Using MACE-MPA-0 in MACE, we calculate the density of 12 crystals that contain titanium one by one until we find a value within 0.3 g/cm³ of 6.4 g/cm³.

Each candidate's mean atomic mass is known beforehand and appears in the table below.

```
candidate          mean atomic mass (u)
Li2TiAl (Heusler)                  22.2
TiNbV2O8 (P2/m)                    30.9
TiAl4W (Amm2)                      56.6
TiCO4 (F-43m)                      20.6
HfTiN (Pmn2_1)                     80.1
Ti2MnFe (P4/mmm)                   51.6
TiVSi2Ge2 (C2)                     50.0
HfTi2TaSi4 (Pmm2)                  70.9
Ti2CuPt (P4mm)                     88.6
TiPbN2 (R-3m)                      70.8
Ti4Co5Ni (P4/mmm)                  54.5
TiPt (Pmma)                       121.5
```

We rely on a trend seen earlier for crystals that contain titanium: where the mean atomic mass is higher, the density is mostly higher as well. This helps decide which candidate comes next.

1. The calculation for Ti2CuPt, our first candidate, returns 9.7 g/cm³.
2. Since the value is too high, the next choice is TiAl4W, whose mean atomic mass of 56.6 u is lower. It yields 6.2 g/cm³.

This is close enough to the target, and the search among the candidates ends here after two runs.